Crystals of three elements: screening for a target mean nearest-neighbour distance

Our aim is a crystal with a mean nearest-neighbour distance of 2.061 Å, within 0.010 Å, among 13 crystals of three elements. We calculate candidates one after the other with PBE+U in GPAW. The table below lists the mean atomic mass of each candidate, which is already known.

| candidate | mean atomic mass (u) |
|---|---|
| ZrTaF6 (Fm-3m) | 48.27 |
| MnSnO4 (Cmmm) | 39.61 |
| NaCoO2 (R-3m) | 28.48 |
| AlCuO2 (R-3m) | 30.63 |
| AgWO3 (cubic perovskite) | 67.94 |
| TaNbO5 (Pm) | 50.55 |
| Ti2GeO (Cmmm) | 46.09 |
| GaCuO2 (P6_3/mmc) | 41.32 |
| GaCuS2 (P6_3/mmc) | 49.35 |
| AlAuO2 (R-3m) | 63.99 |
| PbClF (half-Heusler) | 87.22 |
| AlAgO2 (R-3m) | 41.71 |
| NaCuO (P4/mmm) | 34.18 |

Among crystals of three elements, a higher mean atomic mass mostly goes with a larger mean nearest-neighbour distance, according to earlier results. The search uses this to pick candidates.

First we calculate NaCuO and obtain 2.039 Å.

To bring the value up, we take MnSnO4, a crystal with a higher mean atomic mass of 39.61 u. The result is 1.963 Å.

The result for MnSnO4 moves away from the target, against the rule of thumb, so mean atomic mass does not decide everything. We continue the search. We are below the target and move to a higher mean atomic mass: ZrTaF6, at 48.27 u, yields 2.071 Å.

This crystal meets the criterion, and the search closes.